For LaYAl2O6 (P4/mmm), we seek the pressure that brings the volume per atom to 10.26 Å³, allowing a deviation of 0.01 Å³. The values come from GPAW 26.7.0 calculations with r2SCAN. Calculations are available at 0, 1.5, 3 and 4.5 GPa and at no other settings.

At 0 GPa, the starting point, the result is 10.48 Å³. So far the result is too high. It is known that pressure lowers the volume per atom, and this points the search toward 3 GPa. The value there is 10.34 Å³. A straight line through the last two runs reaches the target at about 4.7 GPa. The nearest available setting is 4.5 GPa, which gives 10.27 Å³. The target of 10.26 Å³ is thereby met within the tolerance, after three runs in all.